Setting biaxial strain in the (0001) plane to reach a chosen band gap in GaSe (P-6m2)

The aim is to find the biaxial strain in the (0001) plane at which GaSe (P-6m2) attains a band gap of 0.613 eV (tolerance 0.060 eV). Calculations with PBE+D3(BJ) in GPAW 26.7.0 are used to answer this. Only the settings 0, +1.2, +2.4 and +3.6 % are accessible to the calculations.

At 0 %, the initial calculation yields 0.787 eV.

An extreme setting was used for the first run, and the resulting value exceeded the target. The remaining settings all lie on one side of it. Of these, +2.4 % came next and gave 0.240 eV.

The straight line through the previous two results meets the target at about +0.8 %. Taking the nearest available setting, +1.2 %, the value obtained is 0.506 eV.

The search ends without a suitable setting. Settings 0 % and +1.2 % are adjacent and bracket the target of 0.613 eV, but both results fall outside the tolerance. Of the two, +1.2 % comes closest, at 0.506 eV. A straight line between them would meet the target near +0.7 %.